## A crystal with a chosen elastic constant C44 among crystals of space group Pa-3

You wanted to know which of the 8 crystals of space group Pa-3 has an elastic constant C44 of 99.8 GPa, within 2.0 GPa. Since the elastic constant C44 has to be calculated for one candidate at a time, I ran them one after another with PET-OMat-S in UPET.

Each candidate's formation energy was already available from earlier calculations, and the table below lists them.

```
candidate  formation energy (eV/atom)
PtP2                            −0.70
GaP                             −0.25
GaAs                            −0.20
MoTe2                            0.13
PtAs2                           −0.52
RuTe2                           −0.32
PdTe2                           −0.31
PdP2                            −0.42
```

Since earlier results for crystals of space group Pa-3 show that a higher formation energy mostly comes with a lower elastic constant C44, I let this guide the choice.

I started with PtAs2, whose elastic constant C44 came out at 64.5 GPa.

This was too low, which called for a lower formation energy. I chose PtP2 at −0.70 eV/atom, and the result was 99.1 GPa.

This is therefore the crystal the search was meant to find, reached after two runs.